**Biaxial strain in its plane as a control on the electron affinity of WMoTe2S2 (single layer)**

We sought the biaxial strain in its plane at which the electron affinity of WMoTe2S2 (single layer) reached 4.389 eV to within 0.030 eV, using PBEsol calculations in GPAW. The search was limited to the settings for which runs were possible, namely 0, +1.2, +2.4 and +4.8 %.

At 0 %, the first result was 3.740 eV. Because the first run, at an extreme setting, already gave a value that was too low, the search could only move in one direction. +2.4 % came next and gave 4.055 eV. From a straight line through the last two points, the target lay at about +4.9 %. The run at +4.8 %, the nearest setting, gave 4.382 eV. That result lay close enough to the target of 4.389 eV, so no further runs were made.